**Crystals of space group R3m with a specified minimum optical phonon frequency**

Which of the 12 crystals of space group R3m has a minimum optical phonon frequency of 60 cm⁻¹, to within 3 cm⁻¹? Calculations with r2SCAN in the unnamed plane-wave code answer this, taking one candidate at a time. The following table gives the known mean atomic mass of all candidates.

| candidate | mean atomic mass (u) |
|---|---|
| ZnCd4Te3Se2 | 105.6 |
| Zn3AlInO6 | 39.4 |
| Zn2CdHgSe4 | 95.0 |
| Fe3PO7 | 28.2 |
| Ga3In2N5 | 50.9 |
| ZnInAsSe | 83.5 |
| WMoGe | 117.5 |
| CuGeAsTe | 84.7 |
| Zn2CdHgTe4 | 119.3 |
| TiMoN | 52.6 |
| Si3Ge11 | 63.1 |
| Zn2CdHgS4 | 71.5 |

Earlier results for crystals of space group R3m show that those with a higher mean atomic mass mostly have a lower minimum optical phonon frequency. This guides the choice of the next candidate.

ZnInAsSe is calculated first. Its minimum optical phonon frequency is 48 cm⁻¹. Too low. Next: Zn2CdHgS4, with a lower mean atomic mass (71.5 u). Result: 25 cm⁻¹. The result for Zn2CdHgS4 moved away from the target, contrary to the rule of thumb, so the mean atomic mass does not determine the outcome alone. The search continues. Since the value lies below the target, Ga3In2N5 is chosen for its lower mean atomic mass of 50.9 u. It yields 59 cm⁻¹. The tolerance is met, and this crystal is the one looked for. The search took three runs.